**Searching crystals of space group R3m for a chosen minimum direct gap**

We have 8 crystals of space group R3m and want one with a minimum direct gap of 2.1 eV, give or take 0.1 eV. Each candidate gets its own PBEsol calculation in CP2K. The structures come from an earlier relaxation with r2SCAN.

For each candidate, the table lists the mean atomic mass, which is known beforehand.

```
candidate,mean atomic mass (u)
Al5As3P2,42
K2TaNbO6,45
ScZn3InO6,41
Al5B2As7,49
AlGa2In2P5,55
BaTiO3,47
CsKNb2O6,45
AlGaO3,29
```

Earlier results for crystals of space group R3m show that those with a higher mean atomic mass mostly have a smaller minimum direct gap. This trend guides the choice of candidates.

We begin with AlGa2In2P5, which gives 0.7 eV. That is too low, so we pick a crystal with a lower mean atomic mass: K2TaNbO6, with 45 u. It gives 2.1 eV. This is the crystal the search is after, found after two runs.